The target is a Young's modulus of 256 GPa, within 4 GPa. The candidates are 11 crystals that contain tungsten. One candidate at a time is calculated with r2SCAN+rVV10 in VASP.

Earlier calculations provide the formation energy for all candidates. The table gives them.

| candidate | formation energy (eV/atom) |
|---|---|
| WS2 (P6_3/mmc) | -0.9708 |
| WMoTe2S2 (P-6m2) | -0.4831 |
| WSe2 (P6_3/mmc) | -0.6068 |
| W3MoS8 (P-6m2) | -0.9976 |
| WMoTe4 (P-6m2) | -0.1880 |
| W3MoO8 (P-6m2) | -2.0865 |
| WO3 (P4/nmm) | -2.2744 |
| WMoO4 (P-6m2) | -2.0915 |
| WSnSe2S2 (P3m1) | -0.4037 |
| WTe2 (P6_3/mmc) | -0.0802 |
| W3MoTe8 (P-6m2) | -0.1357 |

For crystals that contain tungsten, the formation energy and the Young's modulus tend to move in opposite directions. A higher formation energy usually means a lower Young's modulus. The search uses this pattern.

For WTe2, the first candidate, the Young's modulus is 77 GPa. A result that is too low calls for a lower formation energy. The candidate WMoO4 has -2.0915 eV/atom. It yields 167 GPa. The value is too low. The search moves to a lower formation energy. For WO3, with -2.2744 eV/atom, the result is 255 GPa. This result meets the target of 256 GPa. The search ends with this crystal.